### Searching crystals that contain calcium for a given formation energy

The candidates are 14 crystals that contain calcium. The goal is a formation energy of -2.234 eV/atom, within 0.100 eV/atom. Each candidate is calculated separately with PBE in GPAW 26.7.0. The search uses the known mean atomic mass of each candidate, given below.

```
candidate	structure	mean atomic mass (u)
CaMnSe2	I4_1/amd	63.2
Ca2AsBr	P-6m2	58.7
CaTiSnPbO6	I-4	51.0
CaCu2PbSe4	P4/mmm	86.3
Ca4SeCI2	C2/m	63.1
CaF2	Pmc2_1	26.0
CaZnSn2	P4/mmm	85.7
CaZrAl2O6	P4/mmm	28.1
CaZrO3	P4mm	35.9
CaMgS2	R-3m	32.1
Ca4B3SbO10	Cm	26.4
BaCaMg2Zn2	Amm2	59.5
CaMnS3	P6_3mc	38.2
CaGa4	C2/m	63.8
```

The choice of candidates is guided by earlier results for crystals that contain calcium. In these, the formation energy is mostly higher when the mean atomic mass is higher. Ca4SeCI2 is calculated first. It gives -1.156 eV/atom. This result is too high. The next candidate therefore has a lower mean atomic mass. It is CaTiSnPbO6, with a mean atomic mass of 51.0 u. Its result is -2.215 eV/atom. The sought crystal has been found. No further candidates are checked.